# Finding a crystal with the wanted minimum direct gap among crystals of three elements

Among 14 crystals of three elements, we look for one with a minimum direct gap of 7.6 eV, to within 0.2 eV. Each candidate is calculated in turn, with PBE0 in VASP. The crystal structures had been relaxed beforehand, using r2SCAN. Each candidate's mean atomic mass is known in advance, and the table lists it.

| candidate | mean atomic mass (u) |
|---|---|
| HfTi3O8 (Cm) | 37.51 |
| Na4HgSb2 (R-3m) | 76.58 |
| Li7BiO6 (R3) | 25.25 |
| GaInP2 (R3m) | 61.62 |
| MgHgSe2 (P6_3mc) | 95.71 |
| GaInAs2 (Aem2) | 83.60 |
| WPbO5 (Pm) | 67.29 |
| Cd5Se2S3 (Cm) | 81.62 |
| Hg4Te3Se (P-43m) | 158.02 |
| TiGeO4 (P312) | 30.75 |
| ZnCO3 (R-3c) | 25.08 |
| Cs2SnSe3 (C2/m) | 103.57 |
| In3SbAs2 (I-4m2) | 102.68 |
| CdSnO3 (R-3) | 55.82 |

Earlier results for crystals of three elements show that those with a higher mean atomic mass mostly have a smaller minimum direct gap. We use this to guide the choice.

Starting with GaInP2, we get 2.2 eV.

Since the result is below the target, we pick ZnCO3, with a lower mean atomic mass of 25.08 u. Result: 7.5 eV.

This crystal meets the target, and we stop after two runs.